Among 12 crystals of three elements, one with a phonon-limited resistivity at 300 K of 11 μΩ cm, within 1 μΩ cm, was searched for by calculating candidates one by one with PBEsol in the unnamed plane-wave code. For each candidate, the table below lists the Drude plasma energy from earlier calculations.

```
candidate  structure  Drude plasma energy (eV)
YRu2Si2       I4/mmm                     4.706
In4NiPd       P4/mmm                     7.310
TiCuAg          P3m1                     4.808
ZrTaGe2       P4/mmm                     4.333
TiWGe           I4mm                     3.345
BaCuGe3         I4mm                     4.885
Mo2AsN         P-6m2                     5.110
RuSiGe        P4/nmm                     3.426
TaSiGe        P4/nmm                     5.523
TaVC            P3m1                     2.582
Cu2AgIr         P3m1                     6.813
La3ScO         Pm-3m                     4.232
```

Guided by earlier results for crystals of three elements, candidates were chosen on the basis that a higher Drude plasma energy mostly goes with a lower phonon-limited resistivity at 300 K among them. For ZrTaGe2, the first candidate, the calculated phonon-limited resistivity at 300 K is 49 μΩ cm. Next, In4NiPd was chosen for its higher Drude plasma energy of 7.310 eV, since the previous value was too high. It yields 6 μΩ cm. Following the linear estimate of about 6.964 eV for the Drude plasma energy, the next candidate was Cu2AgIr (6.813 eV), which yields 10 μΩ cm. Accordingly, this is the crystal being sought, found after three runs.